# Ge4Te3S (single layer): biaxial strain in its plane needed for a chosen minimum direct gap

Goal: find the biaxial strain in its plane at which the minimum direct gap of Ge4Te3S (single layer) reaches 1.11 eV, within 0.01 eV. Calculations with PBE in CP2K answer this. The settings open to us are limited to 0, +0.8, +1.6 and +2.4 %.

The first run, at +1.6 %, gives 1.09 eV. The result lies below the target, so a second run at +0.8 % is needed to find the direction. It gives 1.04 eV.

That step went the wrong way. The next run, at +2.4 % on the other side, gives 1.12 eV. Close enough to 1.11 eV, and the search stops here.